## The volume per atom of AlGa4As5 (Imm2) as a function of strain along [010] under uniaxial stress

The aim is to find the strain along [010] under uniaxial stress at which the volume per atom of AlGa4As5 (Imm2) reaches 23.27 Å³, within 0.01 Å³. This is determined by a series of PBEsol calculations in GPAW 26.7.0. Within this study, a crystal can be evaluated at 0, +0.75, +1.5 and +2.25 % only.

The initial setting is +1.5 %. This gives 23.19 Å³.

So far the value is too low. It is known that stretching a crystal usually gives it more volume. The search therefore moves to +2.25 %, and the result is 23.27 Å³. This value satisfies the tolerance, and the search therefore ends.